We look for a crystal with a maximum zone-centre phonon frequency without LO shift of 461.67 cm⁻¹, give or take 20.00 cm⁻¹, among 13 crystals of space group R3m. The calculations use PET-MAD-S 1.6+D3(BJ) in UPET and are done for one candidate at a time.

Earlier calculations give the volume per atom of each candidate, listed in the table below.

| candidate | volume per atom (Å³) |
|---|---|
| YSc2GaN4 | 11.5 |
| Cd4HgTe3Se2 | 32.1 |
| GaAlP2 | 20.1 |
| ZnSnO3 | 11.7 |
| Zn2Cd2SeS3 | 22.8 |
| YSc2AlN4 | 11.2 |
| BiAsTe2Se | 29.6 |
| MoAsF | 16.2 |
| InSbSe3 | 25.8 |
| Zn5Te3Se2 | 25.7 |
| BiSbS3 | 25.0 |
| YSc2InN4 | 12.3 |
| Si6SnC7 | 11.0 |

Among crystals of space group R3m, a larger volume per atom mostly goes with a lower maximum zone-centre phonon frequency without LO shift, according to earlier results. This helps us choose the next candidate.

A calculation for BiSbS3 comes first and yields 283.62 cm⁻¹. Too low. We therefore choose GaAlP2, whose volume per atom is smaller (20.1 Å³), and find 442.83 cm⁻¹. Since this crystal meets the target, the search is finished after two runs.